Searching crystals that contain bismuth for a given elastic constant C13

The question now is which of 12 crystals that contain bismuth has an elastic constant C13 of 128.1 GPa, to within 5.0 GPa. I calculate the elastic constant C13 with PBEsol in the unnamed code, one candidate at a time.

I start from the mean nearest-neighbour distance of the candidates, which is known from earlier calculations:

| candidate | mean nearest-neighbour distance (Å) |
|---|---|
| Sc2BiP (P6_3/mmc) | 2.70 |
| BaSrBiCl (P4/mmm) | 3.30 |
| ScAlBi2O6 (P-6m2) | 2.04 |
| CrBiO3 (R32) | 2.07 |
| KBiO2 (R-3m) | 2.51 |
| LiCdBi (P4/nmm) | 2.97 |
| Bi4Se3 (R-3m) | 2.95 |
| LiIn2BiSe2 (I-4m2) | 2.63 |
| YBi2ClO4 (P4/mmm) | 2.38 |
| La2BiTe (I4_1/amd) | 3.24 |
| GaBiTeO6 (P312) | 2.00 |
| Mg4Bi2O (I4/mmm) | 2.41 |

Among crystals that contain bismuth, a larger mean nearest-neighbour distance has mostly gone with a lower elastic constant C13 in earlier results, so I let that steer the search.

1. To begin, I calculate Mg4Bi2O and obtain an elastic constant C13 of 43.0 GPa.
2. Too low, then. I move to ScAlBi2O6, whose mean nearest-neighbour distance is smaller at 2.04 Å, and get 129.6 GPa.

This is close enough to the target of 128.1 GPa, so I stop here with this crystal after two runs.